My goal was a band gap of 7.7 eV for MgO (rock salt), within 0.1 eV, by adjusting the biaxial strain in the (111) plane. I did the calculations in VASP 6.6.1 at the G0W0@PBE level. Before these calculations I had relaxed the crystal structures with PBEsol. Runs are possible only at -3.6, -2.4, -1.2 and 0 %.

Starting at −2.4 %, I got a value of 7.5 eV. That is too low, and from one run I couldn't tell which way to go, so I tried 0 % next. It gave 7.2 eV. The last two runs, joined by a straight line, point to about −4.0 %. I went with −3.6 %, the closest I could do, which gave 7.7 eV. Close enough to the target, so I stopped here.